Among 12 crystals that contain germanium, I looked for one with a mean nearest-neighbour distance of 2.36 Å (within 0.03 Å), calculating the candidates one after another with PBE in CP2K 2026.2.

The mean atomic mass is already known for every candidate and is listed below.

```
candidate   structure  mean atomic mass (u)
TaNbSiGe         Pmm2                  93.6
ZrTiSi2Ge2         C2                  56.8
SiGeS3O            P1                  35.5
CoNiSiGe       Pmn2_1                  54.6
MoSiGe         P4/mmm                  65.6
ZrSiGePbO8         P2                  43.9
HfSi4GeN8         I-4                  34.0
YRh2Ge2        I4/mmm                  88.0
CoPdSiGe       Pmn2_1                  66.5
AuRuGe2        Pmn2_1                 110.8
GeC          wurtzite                  42.3
MgGeO3            R-3                  29.0
```

Among crystals that contain germanium, earlier results indicate that a higher mean atomic mass usually goes with a larger mean nearest-neighbour distance. That trend is used to guide the search.

Starting with TaNbSiGe, the calculation gives 2.67 Å. Being too high, this calls for a candidate with a mean atomic mass that is lower. CoPdSiGe, at 66.5 u, gives 2.37 Å. The result for CoPdSiGe is 2.37 Å, close enough to 2.36 Å, so the search stops there after two runs.